**Tuning the mean nearest-neighbour distance of Si3Ge3Sn2 (P3m1) through the pressure**

At which pressure does Si3Ge3Sn2 (P3m1) reach a mean nearest-neighbour distance of 2.44 Å, within 0.01 Å? This is answered with PBEsol calculations in GPAW. Only the settings 0, 2, 4 and 8 GPa are available for calculation.

Starting at 2 GPa, the result is 2.46 Å. The last result was too high. The relevant physical fact is that pressure usually brings the atoms closer together. Accordingly, 8 GPa was chosen next. This run gave 2.40 Å. From a straight line through the last two results, the target lies at about 4.0 GPa. The next run is at 4 GPa and gives 2.44 Å. This is within the tolerance. The search is complete.